This search aims to find the pressure at which Ba2TaBiO6 (R-3) attains a minimum optical phonon frequency of 31.11 cm⁻¹, to within 1.00 cm⁻¹, using PBEsol calculations in VASP. Because the runs could be performed only at 0, 3, 6, 9 and 12 GPa, the search for the wanted value is restricted to these settings.

We begin at 0 GPa, which yields 20.49 cm⁻¹. With the first run at a limit of the range and its value too low, the search could move in one direction only. It turned next to 3 GPa, and the result was 24.46 cm⁻¹. Drawing a straight line through the last two results places the target near 8.0 GPa. The run at 9 GPa, the nearest possible setting, gives 30.68 cm⁻¹. The value is therefore acceptable, and the search concludes after three runs in total.